### Worked exercise: finding the biaxial strain in the (110) plane that gives LaCo2SiGe (I4mm) a chosen volume per atom

We want the biaxial strain in the (110) plane at which LaCo2SiGe (I4mm) has a volume per atom of 16.58 Å³. A deviation of up to 0.02 Å³ is acceptable. The calculations use PBE in GPAW 26.7.0. The allowed settings are -2.25, -1.5, -0.75 and 0 %, and no others.

We begin at 0 %. The result is 16.74 Å³. Physics helps here: stretching a crystal usually gives it more volume. The current value is too high. So we move to -0.75 %. Its result is 16.58 Å³. The value matches the target within the tolerance. The search is complete after two runs.